### Tuning the volume per atom of AlGaIn2P4 (Cm) by biaxial strain in the (001) plane

Objective: find the biaxial strain in the (001) plane at which the volume per atom of AlGaIn2P4 (Cm) reaches 22.086 Å³ within 0.040 Å³. Each run is an r2SCAN calculation in the unnamed code. Runs are available only at the following settings: -3, -2, -1 and 0 %.

The initial calculation at 0 % yields 22.910 Å³. The current result is too high. It is known that stretching a crystal usually gives it more volume. Accordingly, -1 % is chosen next. Result: 22.639 Å³. The last two results, joined by a straight line, put the target near -3.0 %. The run is made at -3 %, the closest available setting, and gives 22.095 Å³. This meets the target: at -3 % the value is 22.095 Å³. The search used three runs.